The question addressed here is the biaxial strain in the (001) plane needed for the minimum direct gap of WTeS (Pm) to reach 0.629 eV within 0.020 eV. It is answered by rev-vdW-DF2 calculations run in Quantum ESPRESSO. Calculations are available only at -1, 0, +1 and +2 %.

Beginning at 0 %, the calculation returns 0.761 eV. Since the result is too high and its dependence on the setting is not yet known, a second run follows at +2 %. It yields 0.527 eV.

A straight line through the previous two results crosses the target at about +1.1 %. Taking the nearest available setting, +1 %, yields 0.639 eV. This satisfies the tolerance around the target 0.629 eV, and the search concludes after three runs.